We have 17 crystals that contain lithium and want the one whose volume per atom is 29.155 Å³, give or take 0.900 Å³. Using HSE06 in VASP, we compute the volume per atom candidate by candidate. The mean atomic mass is already known for every candidate, as listed below.

```
candidate              mean atomic mass (u)
LiInCd2Se4 (I-42m)                    82.81
LiAlCd2Te4 (I-42m)                    96.14
Li4BrN (R-3m)                         20.28
Li3BiO4 (I-42m)                       36.72
Li2CdSnS4 (I-42m)                     46.66
Na2LiSb (Heusler)                     43.67
Li2SnTe3 (Cm)                         85.90
KLiCdTe2 (I-4m2)                      82.73
Li2SiTe3 (Imm2)                       70.79
LiN3 (C2/m)                           12.24
BaLi2O2 (I4_1/amd)                    36.64
Li2HgSiSe4 (I-42m)                    69.80
Li3NbTe3Se (R3m)                      71.94
LiTaO3 (R3c)                          47.18
BaLiCuO2 (Imma)                       47.96
LiAsSe2 (R3m)                         59.95
LiMgSb (half-Heusler)                 51.00
```

Among crystals that contain lithium, a higher mean atomic mass mostly goes with a larger volume per atom, according to earlier results. That helps us pick the next candidate. We begin with Li4BrN, which gives 13.482 Å³. Too low, so we move to a higher mean atomic mass and try Li2HgSiSe4 (69.80 u), which gives 23.967 Å³. A linear estimate from the last two results points to a mean atomic mass of roughly 94.30 u. The closest remaining candidate is LiAlCd2Te4, at 96.14 u, which gives 32.644 Å³. Going by a straight line through the last two points, a mean atomic mass of about 85.55 u should hit the target. The nearest candidate left is Li2SnTe3 (85.90 u), giving 32.367 Å³. The value is too high. Going to a lower mean atomic mass, the next candidate is Li3NbTe3Se at 71.94 u, giving 34.989 Å³. This goes against the rule of thumb: Li3NbTe3Se takes us further from the target. The mean atomic mass is only part of the story, so we keep looking. Since the result is above the target, we pick Li2SiTe3, with a lower mean atomic mass of 70.79 u. Result: 29.264 Å³. This is the crystal we were looking for, found after six runs.